We look for a crystal among 11 point defects in crystals that contain antimony with a change in volume per atom of 2.801 %. A result within 0.200 % counts. Each candidate is calculated on its own with MACE-MPA-0 in MACE 0.3.16. Earlier calculations give the distance to the site's neighbours for each candidate. They are listed in the table below.

| candidate | crystal structure | defect | mean distance to neighbours (Å) |
|---|---|---|---|
| Mn2BiSb | P-6m2 | 12.5% Pb | 2.8594 |
| Mo3Sb7 | Im-3m | 3.57% Sn | 2.9364 |
| GaInSb2 | P3m1 | 25% Sn | 2.7921 |
| NaCdSb | Pnma | 25% Te | 3.2852 |
| NbFeSb | half-Heusler | Ge-doped, cell of 24 atoms | 2.5284 |
| SrLiSbS3 | P2_1/c | Co-doped, cell of 24 atoms | 2.3448 |
| Ga4SbAsP2 | P3m1 | 6.25% Hg | 2.5913 |
| ZnSnSb2 | I-42d | Te-doped, cell of 32 atoms | 2.8474 |
| Sb4Te3Se3 | P-1 | Br-doped, cell of 30 atoms | 3.1373 |
| LaFe4Sb12 | Im-3 | 8.33% Si | 2.3540 |
| K2Mg2SbAs | C2/c | Se-doped, cell of 24 atoms | 2.8081 |

For point defects in crystals that contain antimony, earlier results show that the distance to the site's neighbours and the change in volume per atom mostly rise together. So a larger distance to the site's neighbours points to a larger change in volume per atom. I chose candidates with this in mind.

We start with GaInSb2 with 25% Sn. The result is 0.114 %. This is too low. So we pick a crystal with a larger distance to the site's neighbours: NaCdSb with 25% Te, with 3.2852 Å. It gives 2.778 %. The value is close enough to 2.801 %. This crystal is the answer.